Determination of the biaxial strain in the (010) plane at which SnPb2Te2Se (Imm2) attains a target minimum direct gap

It was to be determined at which biaxial strain in the (010) plane the minimum direct gap of SnPb2Te2Se (Imm2) comes to 0.55 eV within 0.01 eV. Calculations were performed with VASP 6.6.1 at the mBJ level. All structures had been relaxed previously, using r2SCAN. Only the settings -1.6, -0.8, 0, +0.8 and +1.6 % can be used for the runs.

The first run, at 0 %, gave 0.61 eV.

With the value above the target and only one run available, a second point was required. At -1.6 %, 0.49 eV was obtained.

According to a straight line through the last two runs, the target lies at about -0.80 %. The closest setting available, -0.8 %, gave 0.55 eV.

The tolerance is met, and the search is concluded with three runs in total.